Finding the right biaxial strain in the (11-20) plane for the volume per atom of Mg2SeS (R-3m)

In this part we want to find the biaxial strain in the (11-20) plane at which the volume per atom of Mg2SeS (R-3m) reaches 19.63 Å³, within 0.07 Å³. To answer this we ran calculations with PET-OMat-S in UPET. The calculations could be done at -2.4, -1.2, 0, +1.2 and +2.4 % only.

We started at +2.4 % and got 20.02 Å³.

Since stretching a crystal usually gives it more volume and our value was too high, it made sense to try 0 % next. That run gave 19.33 Å³.

The linear estimate from the last two runs is about +1.0 %. We used +1.2 %, the nearest available setting, which gives 19.66 Å³.

That lies within the tolerance of the target, so no more runs are needed.